Screening iodine-doped crystals that contain sulfur by change in volume per atom

Calculations in GPAW with r2SCAN+D3(BJ) give the change in volume per atom of one candidate at a time. The search covers 9 iodine-doped crystals that contain sulfur. The target is 1.926 %, within 0.090 %. From earlier calculations, we already have the distance to the site's neighbours for each candidate:

| candidate | crystal structure | defect | mean distance to neighbours (Å) |
|---|---|---|---|
| SnSeS | P2_1/m | I-doped, cell of 24 atoms | 3.0424 |
| HfSeS | P-3m1 | I-doped, cell of 24 atoms | 2.9444 |
| HfTeS | P3m1 | I-doped, cell of 27 atoms | 2.9604 |
| ZrTiSeS3 | P3m1 | I-doped, cell of 24 atoms | 2.8447 |
| TaMoS4 | P-6m2 | I-doped, cell of 24 atoms | 2.7635 |
| Mo2Se3S | P3m1 | I-doped, cell of 24 atoms | 2.7869 |
| ZrHf2SeS5 | P3m1 | I-doped, cell of 36 atoms | 2.9326 |
| Ga4Se3S | Pm | I-doped, cell of 32 atoms | 2.7756 |
| Mo4Se7S | R3m | I-doped, cell of 24 atoms | 2.8155 |

A rule from earlier results applies to iodine-doped crystals that contain sulfur. Those with a larger distance to the site's neighbours mostly have a larger change in volume per atom. So the distance to the site's neighbours guides the choice.

First up: I-doped SnSeS, with a change in volume per atom of 3.687 %.

That is too high. So a crystal with a smaller distance to the site's neighbours comes next: I-doped ZrTiSeS3, whose distance to the site's neighbours is 2.8447 Å. It gives 2.415 %.

The linear estimate is a distance to the site's neighbours of about 2.7687 Å. Nearest among the rest is I-doped TaMoS4, with 2.7635 Å. Its result is 1.981 %.

This is within the tolerance. It is the crystal we were looking for.